Among 17 films that contain magnesium, the aim is a work function of 3.199 eV (tolerance 0.060 eV). Candidates are calculated one by one using PBE in VASP 6.6.1. The candidates and their mean nearest-neighbour distance, as obtained in earlier calculations, are:

| candidate | crystal structure | film | mean nearest-neighbour distance (Å) |
|---|---|---|---|
| MgPb(110) | P4/mmm | 10.4 Å | 3.235 |
| Mg2SiSnN4(100) | I-4 | 11.8 Å | 1.877 |
| MgAu(110) | CsCl type | 4.7 Å | 2.800 |
| MgCuSn(110) | half-Heusler | 11.0 Å | 2.671 |
| RbBaSr2Mg4(010) | – | 8 Å, Rb at the surface | 3.323 |
| Mg2Zn(110) | C2/c | 8.6 Å | 2.882 |
| MgAgSb(100) | P4/nmm | 6.7 Å | 2.761 |
| MgZr2TiBi2(100) | Immm | 8.3 Å | 2.977 |
| Ca2MgPdPt(100) | Imm2 | 8.7 Å | 2.737 |
| Na2MgPb(10-10) | P6_3/mmc | 13.4 Å | 3.108 |
| Mg2Ag5(001) | C2/m | 6.6 Å | 2.843 |
| Mg4ZnPd(100) | C2/m | 5.1 Å | 2.793 |
| Ca6MgAu(100) | C2/m | 5.9 Å | 3.145 |
| LiMg2(0001) | P6_3/mmc | 15.1 Å | 3.087 |
| Mg6Si5Pb4(110) | – | 11 Å, Pb at the surface | 2.752 |
| LaMgAlAu(110) | F-43m | 12.7 Å | 2.975 |
| MgSnO2(100) | P4/nmm | 4.7 Å | 2.012 |

Guided by earlier results for films that contain magnesium, in which the work function is mostly smaller where the mean nearest-neighbour distance is larger, the search proceeds accordingly. The first candidate is LaMgAlAu(110), with a work function of 3.458 eV. The value is too high. Next comes Na2MgPb(10-10), with a larger mean nearest-neighbour distance of 3.108 Å, giving 3.193 eV. This is the crystal sought, and the search ends after two runs.